Aim of this series: the pressure giving InCuSe2 (I-42d) a lattice parameter c of 11.6807 Å within 0.0070 Å, found from runs with PBE in the unnamed plane-wave code. Only the settings 0, 0.5, 1 and 2 GPa were available for runs.

Started at 0.5 GPa. Result: 11.7759 Å. The value so far was too high. Since pressure usually shortens the lattice parameters, the next run used 1 GPa, on the side this pointed to, and gave 11.7426 Å. Fitting a straight line to the last two runs gave about 1.93 GPa. The closest setting on hand, 2 GPa, was run next and gave 11.6805 Å. This result was close enough to the target of 11.6807 Å, within the tolerance, and the search was finished.